**Selecting a crystal from crystals of space group P3m1 by its elastic constant C33**

The question in this part is which of 11 crystals of space group P3m1 has an elastic constant C33 of 31 GPa, within 4 GPa, where the elastic constant C33 is calculated for one candidate at a time with PET-MAD-S 1.6+D3(BJ) in UPET. For each of the candidates, the mean nearest-neighbour distance had already been calculated previously, and the values are listed below.

```
candidate,mean nearest-neighbour distance (Å)
Ga7InSb8,2.6535
HfPI,2.6772
Cd2TeSe,2.6910
ZnPbSe2,2.5755
Ca2BrCl3,2.7677
NaBiSe2,2.7360
HfSn3SeS7,2.5732
TiSnS4,2.4958
SiPbC2,1.9713
AlInAsP,2.4659
AlInSbAs,2.5462
```

Since earlier results for crystals of space group P3m1 show that a larger mean nearest-neighbour distance generally comes with a lower elastic constant C33, this was used as a guide in the search.

1. The first candidate is Cd2TeSe, whose elastic constant C33 comes out as 72 GPa.
2. Since the result is too high, I chose a crystal with a larger mean nearest-neighbour distance next, namely Ca2BrCl3 (2.7677 Å), and it gives 20 GPa.
3. The last two results give a straight line that reaches the target at a mean nearest-neighbour distance of roughly 2.7515 Å, and NaBiSe2, whose mean nearest-neighbour distance of 2.7360 Å is nearest among those left, gives 35 GPa.

That is within the tolerance, which identifies this crystal as the one being searched for.